# Picking out a crystal with the right formation energy from crystals of space group P-3m1

Here we search among 15 crystals of space group P-3m1 for a formation energy of -2.8227 eV/atom. A result within 0.1000 eV/atom counts as a match. We calculate the candidates one after another with PBE in VASP. For each candidate, the mean nearest-neighbour distance is already known from earlier calculations. The table that follows lists them.

```
candidate   mean nearest-neighbour distance (Å)
Cs2PtC2                                  2.2567
YTiAl2O6                                 1.9353
CrWSb2                                   2.7532
NiCu3Pt2                                 2.5975
TiAl2Ru3                                 2.6020
YScInN3                                  2.3389
MnFe2Ni9                                 2.4989
CaNb2Pb3O9                               2.1222
NaCu4S4                                  2.3121
YMn2Sb2                                  2.7929
Be2AlNi3                                 2.2995
Zr2CN                                    2.3060
HfAl2CdO6                                1.9217
La2YTi3O9                                2.1177
LiNiSn2                                  2.6439
```

Let us use what is already known about crystals of space group P-3m1. For these crystals, earlier results show that a larger mean nearest-neighbour distance mostly comes with a higher formation energy, and this helps us decide which candidate to try. The first candidate is LiNiSn2. Its formation energy comes out as -0.2360 eV/atom. Since the value exceeds the target, the next candidate should have a smaller mean nearest-neighbour distance. The calculation for La2YTi3O9, whose mean nearest-neighbour distance is 2.1177 Å, gives -3.1270 eV/atom. A straight line through the last two results puts the target at a mean nearest-neighbour distance of about 2.1731 Å. Of the candidates left, CaNb2Pb3O9 comes nearest, with 2.1222 Å, and it gives -2.1532 eV/atom. The search has now run its course without finding the crystal it was looking for. Based on the results and the rule we followed, the mean nearest-neighbour distance of that crystal should lie between 2.1177 Å and 2.1222 Å. The remaining candidates all lie outside this range. For reference, the closest result was that of La2YTi3O9, at -3.1270 eV/atom.